Among 13 crystals that contain arsenic, I looked for one with a band gap of 1.595 eV (within 0.060 eV), calculating the candidates one after another with r2SCAN in GPAW 26.7.0. The geometries used here come from an earlier relaxation with PBEsol. The mean atomic mass, known beforehand for all candidates, is given in the table below.

| candidate | mean atomic mass (u) |
|---|---|
| Al2GaAs3 (P3m1) | 58.1 |
| BaFe2AsP (I4mm) | 71.0 |
| AlInAsP (I2_12_12_1) | 61.9 |
| Pt2AsN3 (P2_1) | 84.5 |
| Ga5SbAs6 (P31m) | 76.7 |
| SrCd2As2 (P-3m1) | 92.5 |
| Al3InSb3As (R3m) | 79.5 |
| AlGa7SbAs5P2 (Pm) | 67.1 |
| Ga3In3As2P4 (Cm) | 68.9 |
| Ca4AsPO (I4mm) | 40.3 |
| AlGaBAs3 (P3m1) | 55.4 |
| GaInAsP (Pmm2) | 72.6 |
| ScGaAsP (P3m1) | 55.1 |

Among crystals that contain arsenic, earlier results indicate that a higher mean atomic mass usually goes with a smaller band gap. That trend is used to guide the search.

1. For the first candidate, Ga3In3As2P4, the calculated band gap is 0.802 eV.
2. Being too low, this calls for a candidate with a mean atomic mass that is lower. ScGaAsP, at 55.1 u, gives 1.323 eV.
3. The result is too low, so a crystal whose mean atomic mass is lower comes next. That is Ca4AsPO (40.3 u), which gives 1.616 eV.

Since this meets the target value 1.595 eV, the search is finished.